Out of 10 crystals that contain scandium, which one has a shear modulus of 25 GPa (within 3 GPa)? To find out, we calculated the shear modulus for the candidates one after the other, using PET-OMAD-S in UPET.

The table below lists the formation energy of each candidate, taken from earlier calculations.

```
candidate   structure  formation energy (eV/atom)
Sc2Al5Rh       I4/mmm                      -0.561
ScZr3Ru4        Im-3m                      -0.660
YSc2In3N6        P3m1                      -0.905
Sc4Ga3InN8       P2/m                      -1.018
ScTi6Mo         P-6m2                       0.098
ScAl4GaN6        P3m1                      -1.347
Y2Sc2InN5         R3m                      -1.519
YSc3Sb4          R-3m                      -1.042
ScTi7           P-6m2                       0.040
ScNbSi2        Pmc2_1                      -0.806
```

Among crystals that contain scandium, earlier results show that a lower shear modulus is mostly found where the formation energy is higher. This guided our choice.

The first candidate is YSc3Sb4, and its shear modulus comes out as 36 GPa.

This is too high, so next we tried a crystal with a higher formation energy: YSc2In3N6, whose formation energy is -0.905 eV/atom. It gives 100 GPa.

The result for YSc2In3N6 is further from the target than before, which the rule of thumb did not predict. The formation energy is only part of the story, and the search goes on. To bring the value down, ScTi6Mo is chosen for its higher formation energy of 0.098 eV/atom. It yields 27 GPa.

So this is the crystal we were looking for.